I looked for the biaxial strain in the (010) plane at which the strain normal to the plane of La4AlCuO8 (C2/m) hits −1.427 % (tolerance 0.200 %), using PBEsol in VASP. Runs are only available at -2.4, -1.2, +1.2 and +2.4 %.

At −2.4 % the result is 2.304 %. So far the result is too high. Because a crystal that is stretched in a plane usually gets thinner across it, the setting moves to +1.2 %, which gives −1.016 %. Correct direction, too small a step. Next run at +2.4 %: −1.938 %. Neither +1.2 % nor +2.4 % gets within the tolerance of the target, although −1.427 % lies between their results and no setting exists between them. +1.2 % is closest with −1.016 %, and interpolating between the two gives about +1.7 %.